At what strain along [010] under uniaxial stress does the density of NbVW2 (P2/m) come to 13.35 g/cm³, within 0.01 g/cm³? Calculations with PBE in the unnamed plane-wave code provide the answer. Only a fixed set of settings could be run, namely -2.4, -1.2, 0, +1.2 and +2.4 %.

I began at −2.4 %, which gave 13.45 g/cm³.

It is known that stretching a crystal usually lowers its density. Because the current value was too high, this pointed to 0 % as the next setting, and the run there gave 13.35 g/cm³.

The run at 0 % gave 13.35 g/cm³, which meets the target of 13.35 g/cm³.